## Films with (010) faces that contain molybdenum screened for surface energy

I used PET-OMat-S in UPET 0.3.1 to find which of 12 films with (010) faces that contain molybdenum reaches a surface energy of 1.78 J/m². The tolerance was 0.05 J/m², and each run covered one candidate. The mean nearest-neighbour distance of every candidate is already known from earlier calculations. I have listed them below.

```
candidate       crystal structure    film  mean nearest-neighbour distance (Å)
HfMoSi(010)                  Pnma   6.9 Å                                2.572
ZrHf2MoC4(010)               C2/m   6.5 Å                                2.098
WMo(010)                     Cmmm   9.0 Å                                2.668
TaWMo(010)                   Fmm2  11.5 Å                                2.725
MoCS(010)                  Cmc2_1  15.1 Å                                1.873
TiMoSi2(010)               P2_1/m   4.0 Å                                2.551
W3Mo(010)                    Cmmm   4.5 Å                                2.593
WMo2(010)                    Fmmm   8.9 Å                                2.664
TaMo3N4(010)                 C2/m   4.3 Å                                2.092
W2Mo3(010)                   Fmmm   8.9 Å                                2.665
W3Mo2(010)                   Fmmm   6.7 Å                                2.681
TiAl6Mo(010)                 C2/m   5.7 Å                                2.654
```

Earlier results for films with (010) faces that contain molybdenum show that those with a larger mean nearest-neighbour distance mostly have a higher surface energy. I used that to choose among the candidates.

1. TaWMo(010) came first. Its surface energy is 2.80 J/m².
2. The result is above the target. I moved to a crystal with a smaller mean nearest-neighbour distance, TiMoSi2(010) with 2.551 Å. It comes out at 1.82 J/m².

This is the one. The search among the crystals stops here.